### Searching crystals of two elements for a target volume per atom

We calculate the volume per atom of 12 crystals of two elements with PBEsol in the unnamed code, one candidate at a time, until one comes within 0.80 Å³ of 12.78 Å³. For every candidate the mean atomic mass is known in advance, as shown here.

| candidate | mean atomic mass (u) |
|---|---|
| InP (Pm-3n) | 73 |
| WTe (zinc blende) | 156 |
| Mn5Ge3 (P6_3/mcm) | 62 |
| MgO (zinc blende) | 20 |
| In2O3 (R-3c) | 56 |
| BP (P6_422) | 21 |
| YN2 (P6/mmm) | 39 |
| CoW3 (P4mm) | 153 |
| Tl5Te3 (I4/mcm) | 176 |
| NaTl (Fd-3m) | 114 |
| PtTe (NiAs type) | 161 |
| C2O (Pn-3m) | 13 |

Among crystals of two elements, a higher mean atomic mass has mostly gone with a larger volume per atom in earlier results, and the search uses this to choose candidates.

Our first calculation is for C2O, with a result of 8.74 Å³. The result is below the target. Next is In2O3, whose mean atomic mass is higher at 56 u, and it comes out at 12.75 Å³. This crystal meets the target within the tolerance. The search took two runs in total.